For MgZnO2 (R-3m), the strain along [0001] under uniaxial stress is varied until the band gap reaches 3.15 eV, within 0.01 eV. Each value comes from r2SCAN in VASP. The crystal structures were relaxed beforehand with PBE. The calculations can be run at -1.2, 0, +1.2 and +2.4 % and at no other settings.

The first run, at 0 %, gives 3.09 eV. The value is too low. With a single point the direction is unclear, so we try +2.4 %, which gives 2.94 eV. A straight line through the last two runs reaches the target at about -1.0 %. The nearest available setting is -1.2 %, which gives 3.15 eV. This meets the target of 3.15 eV within tolerance, and the search ends after three runs in total.